### Matching a desired band gap across crystals that contain nitrogen

Calculations with GPAW at the r2SCAN+D3(BJ) level are applied to 10 crystals that contain nitrogen, one at a time, to find a crystal whose band gap is 1.09 eV within 0.10 eV. The crystal structures used here had previously been relaxed with r2SCAN.

For all candidates the mean atomic mass is available in advance, as the following table shows.

```
candidate	structure	mean atomic mass (u)
Ga2AsN3	R3	42.7
Al4SbPN2	Pm	36.1
GaN	wurtzite	41.9
RbN3	R-3m	31.9
Ga5InN6	P3m1	45.6
InAlN2	Pmc2_1	42.5
Mg3Al2N4	C2/c	20.3
MgGeN2	I-42d	31.2
GaN	zinc blende	41.9
GaN	P4_2/mnm	41.9
```

For crystals that contain nitrogen, earlier results show that the mean atomic mass and the band gap mostly move in opposite directions, with a higher mean atomic mass usually coinciding with a smaller band gap, and the search made use of this.

Calculated first, RbN3 has a band gap of 4.47 eV.

Because the last value is too high, Ga5InN6 is chosen next for its higher mean atomic mass of 45.6 u, yielding 1.07 eV.

As this result meets the target within the tolerance, this crystal is the one being looked for, and the search was complete after two runs.